**Searching among crystals that contain tantalum for a target maximum zone-centre phonon frequency without LO shift**

Calculations with MACE-MPA-0 in MACE are used to identify which of 11 crystals that contain tantalum has a maximum zone-centre phonon frequency without LO shift of 830 cm⁻¹, to within 30 cm⁻¹. They are done one candidate at a time.

The table below lists the mean nearest-neighbour distance of every candidate, taken from earlier calculations.

\begin{tabular}{lrr}
\hline
candidate & structure & mean nearest-neighbour distance (Å) \\
\hline
Lu2TaN3O & Immm & 2.0358 \\
Ta2Te5 & I4/mmm & 2.6583 \\
KTi2TaO6 & P4mm & 2.0032 \\
Sc3TaO7 & C222\_1 & 2.0293 \\
TaMn2B6 & P6/mmm & 1.9154 \\
TaIr2MoSi2 & Pmn2\_1 & 2.4531 \\
KTaO3 & cubic perovskite & 2.1822 \\
ZrTa2Si4Ge2 & C2 & 2.6337 \\
K2TaNbO6 & Fm-3m & 2.1846 \\
HfTaNbRu3 & P4mm & 2.7415 \\
Ta4AlTe4Se4 & F-43m & 2.5783 \\
\hline
\end{tabular}

In earlier results for crystals that contain tantalum, the mean nearest-neighbour distance and the maximum zone-centre phonon frequency without LO shift mostly move in opposite directions: a larger mean nearest-neighbour distance goes with a lower maximum zone-centre phonon frequency without LO shift. This is used to select the next candidate.

1. The first candidate is Ta2Te5, and its maximum zone-centre phonon frequency without LO shift comes out as 214 cm⁻¹.
2. Too low. We move to a smaller mean nearest-neighbour distance and take Lu2TaN3O, whose mean nearest-neighbour distance is 2.0358 Å. The result is 839 cm⁻¹.

This agrees with the target of 830 cm⁻¹ within the tolerance, which identifies the crystal sought after two runs.